### Strain along [111] under uniaxial stress as a control on the density of Hf4BC3 (Pm-3m)

I now ask what strain along [111] under uniaxial stress brings the density of Hf4BC3 (Pm-3m) to 11.71 g/cm³, allowing a tolerance of 0.01 g/cm³. To find out, I carried out a series of BLYP calculations in SIESTA. Calculations are available only at the following settings: 0, +0.8, +1.6 and +2.4 %.

The first run, at 0 %, gives 11.83 g/cm³.

It is known that stretching a crystal usually lowers its density. With the current value too high, this points me towards +0.8 %, where the result is 11.77 g/cm³.

From the last two runs, a linear estimate puts the target at roughly +1.60 %. At +1.6 %, the nearest available setting, the result is 11.71 g/cm³.

This lies within the tolerance of the target, so I end the search here, after three runs.